## Search for a given minimum direct gap among crystals that contain aluminium

The target is a minimum direct gap of 1.88 eV, within 0.10 eV, among 10 crystals that contain aluminium. Each candidate is calculated in turn with PBE, using GPAW 26.7.0.

Below, the mean nearest-neighbour distance of each candidate is given as found in earlier calculations.

```
candidate	mean nearest-neighbour distance (Å)
Al2Ga2AsP3 (Pm)	2.3991
Al3As2P (Imm2)	2.4213
LaSc2AlO6 (P-3m1)	2.1069
LaAl2BiO6 (R3)	2.0204
CaHfAl2O6 (Imm2)	1.9574
ScAlN2 (Pna2_1)	1.9491
HfAl2PbO6 (P4/mmm)	2.0037
LaLuAl2O6 (R32)	2.0002
Al2InSbAs2 (I-4m2)	2.5715
AlGa2P3 (Imm2)	2.3892
```

For crystals that contain aluminium, earlier results show that the minimum direct gap is mostly smaller where the mean nearest-neighbour distance is larger. This rule guides which candidate comes next.

LaAl2BiO6 comes first. Its minimum direct gap is 3.32 eV. Too high a value calls for a larger mean nearest-neighbour distance. The candidate AlGa2P3, with 2.3892 Å, is calculated next and gives 1.91 eV. With this result, the crystal sought has been found, and the search stops after two runs.